**Screening crystals of four elements for a wanted value of the transverse speed of sound**

Out of 9 crystals of four elements we seek one whose transverse speed of sound is 2.472 km/s to within 0.030 km/s, computing the transverse speed of sound for one candidate at a time with MACE-MPA-0 in MACE 0.3.16.

Earlier calculations give the volume per atom for every candidate, as the following table shows.

| candidate | volume per atom (Å³) |
|---|---|
| SrNb2SnO6 (P4/mmm) | 13.7 |
| PdWMoSi3 (Amm2) | 14.0 |
| Mg4SiGeO8 (P3m1) | 11.1 |
| LiSn2SbO6 (R3) | 12.9 |
| ZrHf2SnO8 (P1) | 12.0 |
| BaTi2SnO6 (Pmm2) | 15.2 |
| LuAlGa2O6 (Cm) | 11.7 |
| NaTa2AgO6 (R3) | 12.4 |
| Zr4Te3SO4 (R3) | 17.4 |

A guide for the search comes from earlier results for crystals of four elements. Within this group, a larger volume per atom mostly goes with a lower transverse speed of sound.

Mg4SiGeO8 is calculated first, and its transverse speed of sound is 4.056 km/s.

Since the value is too high, the next crystal should have a larger volume per atom. The choice is Zr4Te3SO4, at 17.4 Å³, and it yields 2.189 km/s.

The value is too low, so the search turns to a smaller volume per atom: BaTi2SnO6, at 15.2 Å³, gives 2.822 km/s.

The search ends here without a match. From the results so far and the rule that guided the search, the wanted crystal should have a volume per atom between 15.2 Å³ and 17.4 Å³, but none of the untried candidates falls in that range. The closest result was that of Zr4Te3SO4, with 2.189 km/s.